Among 12 crystals that contain vanadium, one was sought with a degree of spin polarisation near the Fermi level of 93.75 %, within 3.00 %. The WC calculations, run in SIESTA 5.4.2, took one candidate at a time. All crystal structures had been relaxed beforehand using PBE.

The known mean atomic mass of the candidates is shown in the following table.

```json
[
  {"candidate": "VNiSi", "structure": "half-Heusler", "mean atomic mass (u)": 46},
  {"candidate": "VCo2Pb", "structure": "Heusler", "mean atomic mass (u)": 94},
  {"candidate": "TiVO4", "structure": "Imm2", "mean atomic mass (u)": 27},
  {"candidate": "LaVSO2", "structure": "P4/mmm", "mean atomic mass (u)": 51},
  {"candidate": "VCo2Si", "structure": "Heusler", "mean atomic mass (u)": 49},
  {"candidate": "VO2", "structure": "rutile", "mean atomic mass (u)": 28},
  {"candidate": "VWO4", "structure": "Cmmm", "mean atomic mass (u)": 50},
  {"candidate": "La2VRuO6", "structure": "P4/mmm", "mean atomic mass (u)": 53},
  {"candidate": "Nb2VN3", "structure": "Immm", "mean atomic mass (u)": 46},
  {"candidate": "VGe2B", "structure": "R3m", "mean atomic mass (u)": 52},
  {"candidate": "VO2", "structure": "I4_1/amd", "mean atomic mass (u)": 28},
  {"candidate": "TiVO4", "structure": "I-4m2", "mean atomic mass (u)": 27}
]
```

This rule held for crystals that contain vanadium in earlier results: those with a higher mean atomic mass mostly had a lower degree of spin polarisation near the Fermi level. It shaped the order of the search.

The calculation for VWO4, the first candidate, gave 56.57 %.

With the result too low, the next pick was TiVO4 (Imm2), whose mean atomic mass was lower at 27 u. It gave 95.24 %.

With that result, the search had found its crystal after two runs.